In this protocol the biaxial strain in the (010) plane is varied until the volume per atom of Si4Ge11Sn (Pm), calculated with r2SCAN in GPAW 26.7.0, matches 23.185 Å³ within 0.050 Å³. Within the present set of calculations, the setting can take only the values -1, 0, +1 and +2 %, and values in between are not accessible.

At 0 %, the starting point of the search, the result is 22.799 Å³. As the current result is too low and stretching a crystal usually gives it more volume, the search continues on the side this indicates, with +2 %. That run gives 23.536 Å³.

The linear estimate from the last two runs places the target at roughly +1.0 %, so the next run is made at +1 %, the nearest setting available. It gives 23.161 Å³. This lies within the tolerance around the target of 23.185 Å³, so the search ends here after three runs.